Using PBE in VASP, we searched for the biaxial strain in the (001) plane at which the band gap of MgZnS2 (Cm) equalled 2.579 eV within 0.010 eV. Calculations were limited to the settings -1.2, 0, +1.2 and +2.4 %.

Starting at 0 %, we found 2.714 eV.

Too high, but one run alone did not reveal which way to move. A run at +2.4 % followed and gave 2.442 eV.

From the last two runs, a linear estimate put the target at about +1.2 %. The nearest setting we could use was +1.2 %. It gave 2.577 eV.

The result was close enough to 2.579 eV, within the tolerance, and the search stopped here.